This search seeks the biaxial strain in the (11-20) plane at which the minimum direct gap of AlInAs2 (P3m1) equals 1.15 eV within 0.01 eV, computed with r2SCAN in VASP 6.6.1. The accessible settings are restricted to -3, -2, -1 and 0 %.

A first calculation at −2 % yields 1.21 eV.

A second point is needed, as the value is too high and its trend unknown. At 0 %, it is 1.08 eV.

The last two results, joined by a straight line, meet the target near −1.1 %. At −1 %, the closest available setting, the value is 1.15 eV.

The result lies within tolerance, so the search stops after three runs.